The task is to find the biaxial strain in the (010) plane at which Si3Ge3N8 (Cc) has a minimum direct gap of 2.86 eV, within 0.02 eV. The calculations use PBE in the unnamed plane-wave code. Runs are possible only at 0, +1, +2 and +3 %.

The search begins at 0 %, which gives 3.18 eV. The first run used an end setting. Its result is too high. So the remaining candidates all lie on one side. The run at +2 % comes next. It yields 2.98 eV. The linear estimate from the last two runs is about +3.2 %. The next run uses the nearest available setting, +3 %, and gives 2.86 eV. This lies within the tolerance. The search ends after three runs.